### Band gap of CdH2O2 (P-3m1) as a function of biaxial strain in the (0001) plane

This search looks for the biaxial strain in the (0001) plane at which the band gap of CdH2O2 (P-3m1) comes to 1.597 eV, to within 0.004 eV. WC calculations, run in Quantum ESPRESSO. Before this step, each structure was relaxed with r2SCAN+D3(BJ). The grid of settings is fixed at -1, -0.5, 0, +0.5 and +1 %, so every run has to use one of these.

The first calculation, at 0 %, returns 1.564 eV.

Result too low, direction unknown. At +0.5 %: 1.541 eV.

The last two runs put the target at about -0.72 % on a straight line. The closest setting, -0.5 %, gives 1.585 eV.

Straight-line estimate: -0.77 %. Next run at -1 %, the nearest available, returns 1.606 eV.

-1 % and -0.5 % are adjacent settings whose results enclose 1.597 eV. Neither is within tolerance, so the search stops without a match. -1 % is nearer, at 1.606 eV. By linear interpolation the target would be reached at about -0.79 %.